**A screen of crystals of three elements for a chosen mean nearest-neighbour distance**

The aim is to find, among 12 crystals of three elements, a crystal with a mean nearest-neighbour distance of 2.1379 Å, accepted within 0.0300 Å. Each candidate is calculated separately with MACE-MPA-0, using MACE 0.3.16. For all candidates, the mean atomic mass is available before the search begins. The values are as follows.

```
candidate     structure  mean atomic mass (u)
MgZnO2             Pmmn                 30.42
Ta4Al11Rh          C222                 70.22
MnAuSb     half-Heusler                124.56
Zn4TeSe3          P-43m                 78.25
GdYN2            P4/mmm                 68.54
WMoB4             P-3m1                 53.84
Al2CoCu            Cmme                 44.11
SrSnPb         P6_3/mmc                137.84
TiSiO4           Pmn2_1                 23.32
Co4IrSi10          C2/m                 47.25
ZrHfN2            P-3m1                 74.43
Ge2TeSe             R3m                 87.96
```

Among crystals of three elements, a higher mean atomic mass has mostly gone with a larger mean nearest-neighbour distance in earlier results. This trend guides the choice of candidates. For the first candidate, Co4IrSi10, the calculation gives 2.3256 Å. To bring the value down, the next candidate should have a lower mean atomic mass. The choice is MgZnO2, at 30.42 u, which gives 2.1289 Å. This value matches 2.1379 Å within the tolerance, so this crystal is the one that was looked for.